**Screening crystals with the fcc structure for a specified Debye temperature**

This section searches 12 crystals with the fcc structure for a Debye temperature of 287 K, with a tolerance of 10 K. We compute the Debye temperature of one candidate after another with AM05 in VASP. Earlier calculations give the mean nearest-neighbour distance of each candidate, as the following table lists.

```
candidate  mean nearest-neighbour distance (Å)
Al                                        2.83
Fe                                        2.40
Ag                                        2.87
Ti                                        2.87
Pd                                        2.74
Ca                                        3.88
Pt                                        2.76
Au                                        2.88
Cu                                        2.52
Ni                                        2.45
Rh                                        2.67
Ru                                        2.66
```

The choice of the next candidate follows a trend seen in earlier results for crystals with the fcc structure: a larger mean nearest-neighbour distance mostly comes with a lower Debye temperature.

We take Cu first and obtain a Debye temperature of 378 K.

We are above the target and move to Pd, whose mean nearest-neighbour distance of 2.74 Å is larger. This gives 289 K.

This is the crystal the search looks for, and the search ends after two runs.